At which biaxial strain in the (0001) plane does the volume per atom of GaP (wurtzite) come to 20.85 Å³, within 0.05 Å³? Calculations with PBE+D2 in ABINIT 10.8.3 answer this. Runs are available only at the following settings: 0, +1, +2 and +3 %.

The first run, at 0 %, gives 19.86 Å³.

At this point the value is too low. We know that stretching a crystal usually gives it more volume. Following that, the next choice is +2 %, and the result is 20.51 Å³.

A linear estimate from the last two runs points to about +3.0 %. The run is made at +3 %, the nearest available setting, and yields 20.85 Å³.

This result is close enough to the target of 20.85 Å³, and the search stops after three runs.